Using PBE in the unnamed plane-wave code, I look for the thickness of a film with (001) faces at which the minimum direct gap of Mg2ZnO3 (Immm) equals 1.33 eV, within 0.04 eV. Keep in mind that the calculations cover just 4.5, 9.1, 13.6 and 18.2 Å. Values in between were not computed.

My first run, at 13.6 Å, gives 1.44 eV.

Since the result is too high and one run shows no direction, I add a run at 18.2 Å. It gives 1.49 eV.

I went in the wrong direction. The next run is at 9.1 Å, on the other side, and it yields 1.35 eV.

Close enough: the search finishes here, after three runs in total.